The target is a density of 6.150 g/cm³ for CuO (P4_2/mmc), with a tolerance of 0.010 g/cm³. The share of Cu replaced by Ni is varied, and each setting is calculated with r2SCAN in the unnamed code. Only the values 0, 25, 50, 75 and 100 % can be sampled in the calculations.

A first run at 50 % yields 6.290 g/cm³. Too high so far. To find the direction, a second run is made at 100 %, giving 6.428 g/cm³. The last change moved the value away from the target. At 25 %, on the other side, the result is 6.210 g/cm³. From a straight line through the last two points, the target lies at about 4 %. The run at 0 % gives 6.154 g/cm³. This is within the tolerance of the target. The search ends here.